Picking a crystal from crystals that contain oxygen by its elastic constant C44

Which of 15 crystals that contain oxygen had an elastic constant C44 of 92.6 GPa, within 5.0 GPa? To find out, we calculated the elastic constant C44 of one candidate at a time, using PET-OMat-S+D3(BJ) in UPET 0.3.1. The volume per atom of each candidate was already known from earlier calculations. We listed these values in the table below.

| candidate | structure | volume per atom (Å³) |
|---|---|---|
| HfO2 | P4_2/nmc | 11.027 |
| CO2 | P4_12_12 | 7.672 |
| Y2O3 | P-3m1 | 13.458 |
| AlHO2 | Pa-3 | 6.814 |
| GeO2 | P4_12_12 | 14.589 |
| ZnCdO2 | P3m1 | 14.274 |
| Al6TeO12 | R-3 | 9.186 |
| Li2TiWO6 | R3 | 10.063 |
| TaNb2AsO10 | P-4 | 13.489 |
| Sc2O3 | P-3m1 | 11.015 |
| K3Cr2AgO8 | P-3m1 | 15.987 |
| V2WMoO10 | P-4 | 13.625 |
| Lu2O3 | P-3m1 | 12.392 |
| La2O3 | P-3m1 | 16.197 |
| WMoO4 | P-6m2 | 11.560 |

Among crystals that contain oxygen, a larger volume per atom had mostly gone together with a lower elastic constant C44 in earlier results. This pattern helped us decide which candidate to try. The search started with GeO2. The calculation gave 43.3 GPa. We were below the target. Following the rule of thumb, we tried Lu2O3, whose volume per atom of 12.392 Å³ is smaller. The result was 94.2 GPa. This was the crystal we had been looking for, so the search stopped here.